Finding a crystal with the wanted transverse speed of sound among crystals that contain lithium

The question was which of 13 crystals that contain lithium had a transverse speed of sound of 3.07 km/s, within 0.06 km/s. I calculated the transverse speed of sound for one candidate at a time with WC in SIESTA 5.4.2.

Here is the mean atomic mass for each candidate, which was known beforehand.

```
candidate           mean atomic mass (u)
Li2NbF6 (P-31m)                    24.53
LiSbSe2 (R-3m)                     71.66
Li2HfF6 (P-31m)                    34.04
Li4AsH (I4_1/a)                    17.28
Li2S (P6_3/mmc)                    15.31
Li2PbO2 (C2/c)                     50.62
LiPdSn2 (Heusler)                  87.69
Li2LuYF8 (I-4)                     35.81
BaLi2O2 (I4_1/amd)                 36.64
NaLiCu2Se2 (P4mm)                  52.49
CsLi3S2 (P-3m1)                    36.31
Li2Zn (P6/mmm)                     26.42
CaLiSb (P4/nmm)                    56.26
```

In earlier results for crystals that contain lithium, the transverse speed of sound was mostly lower when the mean atomic mass was higher, which I used to pick the next candidate.

My first pick was BaLi2O2, with a result of 2.80 km/s. The result was below the target, so the next candidate needed a lower mean atomic mass. I chose Li2Zn (26.42 u), which gave 2.77 km/s. The step to Li2Zn led away from the target, against expectation, so the mean atomic mass did not tell the whole story. The search continued. Since the value was too low, I went for Li2S, with a lower mean atomic mass of 15.31 u. It came out at 3.63 km/s. A straight line through the last two results put the target at a mean atomic mass of about 22.54 u. Of the crystals left, Li2NbF6 came nearest (24.53 u), and it gave 3.03 km/s. The answer was Li2NbF6, at 3.03 km/s against a target of 3.07 km/s, found after four runs.